Among 14 crystals of space group P2, we look for one whose mean nearest-neighbour distance equals 1.9914 Å to within 0.0300 Å. The mean nearest-neighbour distance is calculated with PBEsol in VASP 6.6.1, one candidate after another. For each candidate the mean atomic mass is already known, as the following table shows.

| candidate | mean atomic mass (u) |
|---|---|
| SiGeSnS6 | 46 |
| Hf3SnSe8 | 107 |
| TaAl2SbO8 | 40 |
| HfTiTaSi6 | 64 |
| HfGePbO6 | 62 |
| ZrHfTiMoO8 | 45 |
| MgCuW2O8 | 49 |
| SiGeSnO6 | 35 |
| ScCuW2O8 | 50 |
| Hf2TiMoO8 | 52 |
| ZrTaMoSi6 | 60 |
| SiGeSnSe6 | 77 |
| GaInHgS4 | 73 |
| ZnCd5SeS5 | 72 |

Earlier results for crystals of space group P2 show that those with a higher mean atomic mass mostly have a larger mean nearest-neighbour distance, and this guides our choice among the candidates.

Beginning with ZrTaMoSi6, we find a mean nearest-neighbour distance of 2.5573 Å. This is too high, so a crystal with a lower mean atomic mass is chosen next: SiGeSnO6, with a mean atomic mass of 35 u. It gives 1.6924 Å. A linear estimate from the last two results places the target near a mean atomic mass of 44 u. Among those left, ZrHfTiMoO8 comes closest with 45 u, and the calculation gives 1.9857 Å. Since this is within the tolerance of the target, this crystal is the one we were looking for.